The task is to find, among 12 crystals of space group C2/m, one whose longitudinal speed of sound is 5.79 km/s to within 0.10 km/s. Each candidate is calculated in turn with MACE-MPA-0 in MACE 0.3.16. The following table gives the volume per atom for each candidate, as obtained in earlier calculations.

```
candidate   volume per atom (Å³)
HfTi2RuO8                   11.3
Rb2LaLuS4                   28.8
Sn3Pb4Te7                   34.3
Al2Ga2SnO8                  11.6
MgCd6O7                     13.1
BaMg2Hg3O6                  16.9
Zn3CoF8                     12.3
VW2Ge6                      15.2
CoRh                        12.8
Ta4Ru2N3                    12.7
MgTa2O6                     12.8
Pd2Pt3                      15.5
```

Among crystals of space group C2/m, a larger volume per atom has mostly gone with a lower longitudinal speed of sound in earlier results. This tells us where to look first. The first candidate is MgCd6O7, and its longitudinal speed of sound comes out as 5.01 km/s. That is too low, so we turn to a crystal with a smaller volume per atom: HfTi2RuO8, with 11.3 Å³. It gives 7.15 km/s. A linear estimate from the last two results points to a volume per atom near 12.4 Å³. The closest remaining candidate is Zn3CoF8 (12.3 Å³), which gives 5.70 km/s. This crystal is the one we were looking for, since its result lies within the tolerance of the target.